# Dependence of the minimum direct gap of BN (wurtzite) on pressure

The pressure at which the minimum direct gap of BN (wurtzite) reaches 8.57 eV, within 0.02 eV, is determined from PBE calculations performed with the unnamed plane-wave code. The accessible settings were limited to -1, 0, 0.9, 2.1, 4.5, 9, 15, 22.5 and 30 GPa, and no intermediate values were considered.

A value of 8.23 eV results from the initial calculation at 0 GPa. This falls short of the target, and with only one run available the direction of change is unknown. A run at 2.1 GPa gives 8.26 eV. A linear estimate from the last two runs places the target near 23.80 GPa, so the closest available setting, 22.5 GPa, is used next and yields 8.50 eV. A straight line through the last two runs reaches the target at about 28.45 GPa. The nearest available setting, 30 GPa, gives 8.57 eV. The result falls within the tolerance, and the search was terminated at this point.